The aim is to find the biaxial strain in the (010) plane at which TaNbW2Se8 (Pmm2) has a volume per atom of 20.09 Å³, within 0.06 Å³. The volume per atom is calculated with PBE+D3(BJ) in VASP. Only the settings -3.6, -2.4, -1.2 and 0 % are accessible to the calculations.

A first calculation at −3.6 % gives 19.34 Å³. The current value is too low. Since stretching a crystal usually gives it more volume, the next run moves to −2.4 %, which gives 19.73 Å³. A straight line through the two latest results gives about −1.3 %. The nearest setting that can be used is −1.2 %. It gives 20.13 Å³. With this result inside the tolerance of the target, the search is complete.